Screening crystals of space group P6_3mc by their transverse speed of sound

Out of 9 crystals of space group P6_3mc, we look for a crystal whose transverse speed of sound comes to 1.955 km/s, allowing 0.070 km/s. Its transverse speed of sound is computed candidate by candidate with PET-OMat-S in UPET. From earlier calculations, we know the mean nearest-neighbour distance of each candidate. The values are collected in the table below.

```
candidate  mean nearest-neighbour distance (Å)
AlGaInAs3                               2.5179
HfNiGe                                  2.5055
KSnAs                                   2.9526
VGaC2                                   1.9267
AlGaInN3                                1.9614
LiMgSb                                  2.8560
AlGaInP3                                2.4130
SiC                                     1.8944
AlGaInSb3                               2.7278
```

For crystals of space group P6_3mc, earlier results suggest that the mean nearest-neighbour distance and the transverse speed of sound tend to move in opposite directions: a larger mean nearest-neighbour distance mostly comes with a lower transverse speed of sound. This guides the choice of candidates.

1. For the first candidate, LiMgSb, the transverse speed of sound is found to be 2.184 km/s.
2. Being above the target, the result points toward a larger mean nearest-neighbour distance, so we calculate KSnAs (2.9526 Å) and find 1.913 km/s.

Because this result meets the target of 1.955 km/s within the tolerance, this crystal is the one the search was after.